# Target ionisation energy in films that contain strontium

Using PBE in Quantum ESPRESSO 7.5, the ionisation energy is calculated for candidates from 10 films that contain strontium in turn until one lies within 0.10 eV of 3.77 eV.

Earlier calculations provide the band gap of all candidates. They are collected in the table below.

```
candidate,crystal structure,film,band gap (eV)
Sr3H4Br2(111),–,"10 Å, Br at the surface",2.08
SrI2(100),Pnma,12.6 Å,3.88
SrMgS2(001),–,"12 Å, Mg at the surface",1.76
SrZn2Sb2(11-20),P-3m1,9.1 Å,0.73
BaSrCl2F2(110),Imma,6.5 Å,5.00
SrZn2N2(11-20),P-3m1,7.1 Å,0.34
Sr2SeS(110),P4/mmm,12.4 Å,2.44
Sr4N2ClF(11-20),–,"8 Å, Cl at the surface",0.72
SrTiNi2Sb2(11-20),R3m,8.6 Å,0.17
SrCaTeS(11-20),R3m,8.8 Å,2.02
```

To steer the search, the trend from earlier results for films that contain strontium is used. Where the band gap is larger, the ionisation energy is mostly higher as well. For the first candidate, SrZn2N2(11-20), the ionisation energy comes out as 3.46 eV. Since the value is below the target, a crystal with a larger band gap is chosen next. This is Sr4N2ClF(11-20) (0.72 eV), which gives 2.50 eV. The result for Sr4N2ClF(11-20) moved away from the target, against the rule of thumb, so band gap alone does not decide the outcome. The search continues. To bring the value up, Sr3H4Br2(111) is calculated next, with a larger band gap of 2.08 eV. It yields 6.63 eV. On a linear estimate, the target corresponds to a band gap of about 1.14 eV. Among the candidates not yet tried, SrZn2Sb2(11-20) is closest with 0.73 eV. Its result is 3.83 eV. This is within the tolerance. The search ends after four runs with this crystal.